# Search among crystals that contain tellurium for a target effective hole mass

Which of 12 crystals that contain tellurium has an effective hole mass of 1.912 mₑ, within 0.009 mₑ? Effective hole mass is calculated for one candidate at a time with PBE in GPAW 26.7.0. Before the property calculations, each structure was relaxed with PBEsol. Values of the band gap, known from earlier calculations, are:

```
candidate,band gap (eV)
MgZn2Te3 (P-4m2),1.6
Zn5HgTe4Se2 (P3m1),0.4
Al2Ga2CdHgTe8 (C2),1.3
Mg5HgTe3Se2S (Cm),1.4
Zn4Te3S (P-43m),1.1
Zn4Te3Se (P-43m),1.1
Zn4Te3Se (P3m1),0.7
Bi3SbTe3S3 (Cm),0.7
TeO2 (P4_12_12),2.8
Cd3TeSeS (Cc),0.6
Zn2CdTeS2 (P3m1),0.4
BeCd3TeSe3 (P3m1),0.9
```

The choice of the next candidate follows a trend seen in earlier results for crystals that contain tellurium: a larger band gap mostly comes with a larger effective hole mass. The first candidate is Bi3SbTe3S3. Its effective hole mass is 0.297 mₑ. Since the value is below the target, TeO2 is chosen for its larger band gap (2.8 eV). Result: 1.917 mₑ. This crystal fits the search, which ends after two runs.